## Finding the share of In replaced by Sc that gives GaIn3N4 (Cm) a chosen density

The density of GaIn3N4 (Cm) is to be brought to 4.74 g/cm³, within 0.10 g/cm³, by choosing the share of In replaced by Sc. PET-MAD-S 1.6+D3(BJ) calculations in UPET are used. The possible settings are 0, 33.3, 83.3 and 100 %. Values between them were not calculated.

The search starts at 100 %. This gives 4.26 g/cm³. A result that is too low at an extreme setting leaves settings on one side only. The search therefore continued with 83.3 %. This run gave 4.73 g/cm³. The value is within the tolerance of the target, so the search stopped.